The task is to find which of 13 crystals of space group Pm comes to a shear modulus of 12.3 GPa, allowing 2.0 GPa. The candidates are calculated with PET-OMAD-S in UPET, one at a time. Earlier calculations give the mean nearest-neighbour distance for every candidate, as shown in the following table.

```
candidate,mean nearest-neighbour distance (Å)
Al3Ga2In3As8,2.491
Ta3NbSe6,2.564
AlIn3Sb2As2,2.602
HfTa3Si4,2.524
Zr4As5P3,2.659
MgZn8CdSe10,2.451
TiPtSiGe,2.526
Mg5Zn5AgAu,2.748
YSc2AlN4,2.032
Nb5Pt3Si8,2.481
Mg2ZnHgTe3Se,2.652
SiGe3Sn2N8,1.837
RbLaAl2As2,2.764
```

For crystals of space group Pm, previous calculations suggest that a larger mean nearest-neighbour distance usually goes together with a smaller value of the shear modulus. The search made use of this trend. Starting with Al3Ga2In3As8, the shear modulus comes out as 30.0 GPa. The value is too high. The next choice is therefore Mg2ZnHgTe3Se, which has a larger mean nearest-neighbour distance of 2.652 Å, and its result is 13.5 GPa. This is within the tolerance of the target, so this crystal is the one that was looked for.